The question is which of 9 molybdenum-doped crystals that contain nickel has a change in volume per atom of -0.67 %, within 0.07 %. The change in volume per atom is calculated with PBEsol in the unnamed plane-wave code, one candidate at a time. Values of the distance to the site's neighbours, known from earlier calculations, are given for each candidate in the table below.

| candidate | crystal structure | defect | mean distance to neighbours (Å) |
|---|---|---|---|
| Ti6Ni16Ge7 | Fm-3m | Mo-doped, cell of 29 atoms | 2.901 |
| FeNi3 | Cu3Au type | Mo-doped, cell of 32 atoms | 2.498 |
| Fe2Co3Ni3 | P-4m2 | Mo-doped, cell of 32 atoms | 2.494 |
| Nb2Ni | I4/mcm | Mo-doped, cell of 24 atoms | 2.949 |
| Mn2CoNi9 | P4/mmm | Mo-doped, cell of 48 atoms | 2.491 |
| FeNi3B4 | Pm | Mo-doped, cell of 32 atoms | 2.202 |
| V3Ni | Pm-3n | Mo-doped, cell of 32 atoms | 2.704 |
| NbNi3 | Pmmn | Mo-doped, cell of 32 atoms | 2.545 |
| MnNi3 | Cu3Au type | Mo-doped, cell of 32 atoms | 2.488 |

For molybdenum-doped crystals that contain nickel, earlier results link a larger distance to the site's neighbours with a smaller change in volume per atom in most cases, which indicates where to look next. Calculation starts with Mo-doped MnNi3, whose change in volume per atom comes out at 0.99 %. A value that is too high calls for a larger distance to the site's neighbours, so Mo-doped Ti6Ni16Ge7, whose distance to the site's neighbours is 2.901 Å, is calculated next, giving -0.35 %. The next candidate, Mo-doped Nb2Ni, has a larger distance to the site's neighbours of 2.949 Å, chosen because the last result was too high. Its result is -0.65 %. This crystal is the one sought, which ends the search after three runs.